This workflow searches for the biaxial strain in the (100) plane that brings the density of Zr2TiMoN4 (P2/m) to 7.179 g/cm³ (tolerance 0.020 g/cm³). Each run is a PET-MAD-S 1.6 calculation in UPET 0.3.1. The permitted settings are fixed at -1.5, 0, +1.5 and +3 %, and no other values can be requested.

Starting at -1.5 % gives a value of 7.381 g/cm³.

Because stretching a crystal usually lowers its density and the current value is too high, the workflow selects +1.5 % as the next setting. It returns 7.166 g/cm³. With this value inside the tolerance, the workflow finishes.